**Setting the pressure for a target volume per atom in InCuAg (P-6m2)**

We look for the pressure that gives InCuAg (P-6m2) a volume per atom of 15.48 Å³, within 0.06 Å³, using PBEsol calculations in VASP. The available runs cover 0, 3, 6 and 9 GPa and nothing in between.

The first run, at 6 GPa, gives 15.85 Å³.

It is known that pressure lowers the volume per atom. With the current value too high, the search moves to 9 GPa and obtains 15.52 Å³. This result falls inside the tolerance, and the search stops here.